Calculations with MVS in VASP 6.6.1, one candidate at a time, look for a minimum direct gap of 7.085 eV within 0.090 eV among 11 crystals of two elements. Geometries come from a relaxation with r2SCAN+rVV10.

Mean atomic mass, already known, for each candidate:

| candidate | structure | mean atomic mass (u) |
|---|---|---|
| MoO3 | P2_1/m | 36 |
| PtS2 | P6_3mc | 86 |
| PbS2 | P6_3mc | 90 |
| MoO3 | Cmcm | 36 |
| ZrS2 | P6_3mc | 52 |
| GeH4 | P2_12_12_1 | 15 |
| GeH4 | C2/c | 15 |
| TiS2 | P6_3mc | 37 |
| WTe2 | P6_3/mmc | 146 |
| WS2 | P6_3/mmc | 83 |
| WSe2 | P6_3/mmc | 114 |

In earlier results for crystals of two elements, mean atomic masses and minimum direct gaps mostly move in opposite directions: a higher mean atomic mass usually means a smaller minimum direct gap. This guides the choice.

1. MoO3 (P2_1/m) first. Its minimum direct gap comes out as 3.251 eV.
2. Since the target is undershot, the next candidate is GeH4 (P2_12_12_1), whose mean atomic mass is lower at 15 u, and it returns 7.101 eV.

Close enough to 7.085 eV, so this is the crystal sought.